One at a time, candidates from 9 films that contain aluminium are calculated with PBE in GPAW 26.7.0 until one shows a band gap of 0.79 eV, within 0.04 eV. Earlier calculations give the mean nearest-neighbour distance of each candidate, as listed below.

| candidate | crystal structure | film | mean nearest-neighbour distance (Å) |
|---|---|---|---|
| AlCu(11-20) | R-3m | 7.0 Å | 2.5619 |
| Al2Cu(110) | Immm | 4.5 Å | 2.6944 |
| AlAuO2(10-10) | P6_3/mmc | 12.7 Å | 1.9711 |
| Sc2AlN3(10-10) | P-3m1 | 10.8 Å | 2.0368 |
| Al3As2P(11-20) | P3m1 | 6.0 Å | 2.4120 |
| MnAlAu2(110) | Heusler | 9.0 Å | 2.7579 |
| Al2GaAs3(010) | Imm2 | 12.2 Å | 2.4706 |
| Al3Ga3Bi2SbAs3(010) | Cm | 19.2 Å | 2.5544 |
| Al3NiPt(11-20) | P3m1 | 6.2 Å | 2.4718 |

The choice of candidates rests on earlier results for films that contain aluminium: in these, a larger mean nearest-neighbour distance usually comes with a smaller band gap.

The search starts with Al3Ga3Bi2SbAs3(010), which gives 0.30 eV. The result is too low. The next candidate therefore has a smaller mean nearest-neighbour distance: Al3As2P(11-20), at 2.4120 Å, which gives 0.36 eV. To raise the value, a crystal with a smaller mean nearest-neighbour distance is needed. Sc2AlN3(10-10), with 2.0368 Å, gives 0.96 eV. After three runs, the search closes without a crystal of the required kind. The rule applied throughout, together with the values obtained, points to a mean nearest-neighbour distance between 2.0368 Å and 2.4120 Å, yet no remaining candidate lies in that range. Of the computed crystals, Sc2AlN3(10-10) comes nearest, with 0.96 eV.